A wanted formation energy among crystals that contain boron

Which of 10 crystals that contain boron has a formation energy of -2.54 eV/atom, within 0.10 eV/atom? The formation energy is calculated with PBE+U in VASP 6.6.1, one candidate at a time. We already have the mean atomic mass for all candidates, as listed here.

```json
[
  {"candidate": "MnB2O4F", "structure": "P3_2", "mean atomic mass (u)": 20},
  {"candidate": "Na2MnB2O6", "structure": "R-3", "mean atomic mass (u)": 20},
  {"candidate": "Gd5Ge2B8", "structure": "P4/mbm", "mean atomic mass (u)": 68},
  {"candidate": "SrNi2B2O7", "structure": "C2", "mean atomic mass (u)": 28},
  {"candidate": "EuMoBC", "structure": "Pnma", "mean atomic mass (u)": 68},
  {"candidate": "GdTbNi2B8", "structure": "I4/mmm", "mean atomic mass (u)": 43},
  {"candidate": "Ba2NiB6O12", "structure": "R-3", "mean atomic mass (u)": 28},
  {"candidate": "CaNiB3O7", "structure": "Cmme", "mean atomic mass (u)": 20},
  {"candidate": "Gd4B2C3", "structure": "Pbam", "mean atomic mass (u)": 76},
  {"candidate": "EuB2O4", "structure": "Pbcn", "mean atomic mass (u)": 34}
]
```

To choose among the candidates, we use what earlier results show for crystals that contain boron: a higher mean atomic mass mostly comes with a higher formation energy. The search begins with GdTbNi2B8, whose formation energy is -0.57 eV/atom. The result is too high. We move to a crystal with a lower mean atomic mass, MnB2O4F (20 u), which gives -2.57 eV/atom. Since this lies within the tolerance, the search ends with this crystal.